**Tuning the mean nearest-neighbour distance of TaWS4 (P-6m2) by biaxial strain in the (0001) plane**

The question is which biaxial strain in the (0001) plane gives TaWS4 (P-6m2) a mean nearest-neighbour distance of 2.462 Å, within 0.001 Å. Runs at several settings with optB88-vdW in CP2K answer it. For reference, the available settings are -1, -0.5, 0, +0.5 and +1 %, and no others.

A first run is made at -1 %. The result is 2.446 Å. The value so far is too low. Since stretching a crystal usually moves its atoms apart, the next run moves to 0 %, which gives 2.454 Å.

A linear estimate from the last two runs puts the target near +1.00 %. The closest setting that can be used is +1 %, and it gives 2.462 Å. That is close enough to the target of 2.462 Å, and the search stops here.

The following table gathers these runs in the sequence in which they were performed.

```
strain (%)	mean nearest-neighbour distance (Å)
-1	2.446
0	2.454
1	2.462
```